### Searching crystals of space group P2 for a target Young's modulus

Among 10 crystals of space group P2, which one has a Young's modulus of 201.9 GPa, to within 7.0 GPa? Each candidate is calculated in turn with MACE-MPA-0+D3(BJ), using MACE.

For each candidate the volume per atom is known from earlier work, and the values are shown below.

| candidate | volume per atom (Å³) |
|---|---|
| Hg4TeSO8 | 18.787 |
| Sc2TaNbO8 | 11.791 |
| ZrHfBr8 | 31.996 |
| ZrTiSn2S8 | 21.524 |
| TaNbAl2O8 | 10.217 |
| HfSi2SnO8 | 11.067 |
| KNa5Sb2O8 | 12.886 |
| Y2TaNbO8 | 12.451 |
| La2TaNbO8 | 13.810 |
| Al8As5P3 | 21.705 |

In earlier results for crystals of space group P2, crystals with a larger volume per atom have usually had a lower Young's modulus. The search makes use of this trend.

The first candidate is Hg4TeSO8, whose Young's modulus comes out at 30.9 GPa. To bring the value up, we pick a crystal with a smaller volume per atom: TaNbAl2O8, at 10.217 Å³. This gives 231.9 GPa. From a straight line through the two most recent results, we need a volume per atom of about 11.496 Å³. Sc2TaNbO8, with 11.791 Å³, is the closest of the remaining candidates and gives 176.7 GPa. The last two results, joined by a straight line, point to a volume per atom near 11.072 Å³. We therefore try HfSi2SnO8 (11.067 Å³), the nearest remaining candidate, and obtain 202.4 GPa. This is the crystal we were looking for, so the search stops here.